## Biaxial strain in the (001) plane and the density of AlGa2N3 (Cm)

Search log for AlGa2N3 (Cm): which biaxial strain in the (001) plane gives a density of 5.03 g/cm³, with a tolerance of 0.01 g/cm³? Each point is a MACE-MPA-0 calculation in MACE. Only -0.75, 0, +0.75 and +1.5 % are available as settings for the runs.

Starting point 0 % yields 5.08 g/cm³. Current result is too high, and stretching a crystal usually lowers its density. That points to +0.75 %, which comes out at 5.03 g/cm³. That is within tolerance, so the search stops here.